## Adjustment of biaxial strain in the (001) plane to set the mean nearest-neighbour distance of Ba2TiNbO6 (P4/mmm)

Question: at which biaxial strain in the (001) plane does the mean nearest-neighbour distance of Ba2TiNbO6 (P4/mmm) reach 2.1477 Å, within 0.0020 Å? The answer is obtained from LDA calculations in SIESTA 5.4.2. Calculations are available only at -2, -1, 0, +1 and +2 %.

Starting at 0 %, the value obtained is 2.1520 Å.
It is known that stretching a crystal usually moves its atoms apart. As the value so far is too high, the search continued with -2 %. The result was 2.1326 Å.
Runs at -2 % and 0 % enclose the target. The intermediate setting -1 % gives 2.1429 Å.
No available setting reaches 2.1477 Å within the tolerance. The two results that enclose it come from the neighbouring settings -1 % and 0 %. 0 % is the closer one, with 2.1520 Å. Linear interpolation places the target at about -0.5 %.